The aim is to find which of 11 crystals that contain nitrogen has a product of resistivity and mean free path of 17.94 ×10⁻¹⁶ Ω m², within 0.50 ×10⁻¹⁶ Ω m². The product of resistivity and mean free path is calculated for one candidate at a time with PBE in VASP.

The following table gives the Fermi velocity of every candidate. These values come from earlier calculations.

| candidate | structure | mean Fermi velocity (×10⁵ m/s) |
|---|---|---|
| ZrCrCN | R3m | 3.2 |
| TiTaCN | P4/mmm | 7.7 |
| VWCN | R3m | 4.4 |
| ZrNbCN | P3m1 | 4.7 |
| TaMoN | R3m | 3.9 |
| CrWN2 | P3m1 | 2.7 |
| ZrCrN2 | P4/mmm | 5.5 |
| TaMoN2 | Pmm2 | 4.4 |
| NbCrN2 | P3m1 | 3.3 |
| TaWN | P3m1 | 6.0 |
| TiN | rock salt | 7.0 |

Earlier results for crystals that contain nitrogen show that those with a higher Fermi velocity mostly have a smaller product of resistivity and mean free path. This was used to guide the choice. The first candidate is TiTaCN, with a product of resistivity and mean free path of 7.18 ×10⁻¹⁶ Ω m². Since the value is too low, the next candidate should have a lower Fermi velocity. VWCN (4.4 ×10⁵ m/s) is chosen and gives 9.34 ×10⁻¹⁶ Ω m². The result is too low, so a crystal with a lower Fermi velocity is chosen next: CrWN2, with 2.7 ×10⁵ m/s. It gives 17.77 ×10⁻¹⁶ Ω m². The search ends here, as this crystal fits the target. In total, three runs were made.